# Which of the crystals of three elements has the effective electron mass we are after?

This example shows how to search 9 crystals of three elements for an effective electron mass of 0.169 mₑ, to within 0.020 mₑ, by calculating the effective electron mass of one candidate at a time with r2SCAN+rVV10 in VASP.

Here is the minimum direct gap of each candidate, as found in earlier calculations.

| candidate | structure | minimum direct gap (eV) |
|---|---|---|
| Ge2OF2 | C2/m | 3.6 |
| PtSnS4 | P2/m | 1.6 |
| Ge2Bi2Se5 | P-3m1 | 0.6 |
| Ge5Sn3Se8 | P1 | 1.1 |
| SrMgTe2 | P4/mmm | 1.0 |
| Cs2TeCl6 | Fm-3m | 3.0 |
| HfPI | P3m1 | 2.3 |
| InB2N3 | Cmcm | 1.1 |
| LiInS2 | R-3m | 2.3 |

A helpful pattern from earlier results on crystals of three elements is that a larger minimum direct gap usually comes with a larger effective electron mass. We follow it when choosing.

First, PtSnS4: the calculation gives 0.511 mₑ. Too high. Following the rule of thumb, we move to a smaller minimum direct gap and try Ge2Bi2Se5 (0.6 eV), which gives 0.168 mₑ. This is within the tolerance, so this crystal is the one we were looking for.